The question was at which share of Pb replaced by Zn the density of PbS (rock salt) would reach 7.008 g/cm³, within 0.100 g/cm³, and we answered it with PBEsol calculations in SIESTA 5.4.2. Only the settings 0, 25, 50, 75 and 100 % are admissible for the calculations.

At 0 %, the starting point, the calculation gave 7.597 g/cm³. That first run, at the outermost setting, gave a value that was too high. Nothing lay past it, so we went the other way to 25 %, and the result was 7.040 g/cm³. That fell inside the tolerance, and we were done after two runs.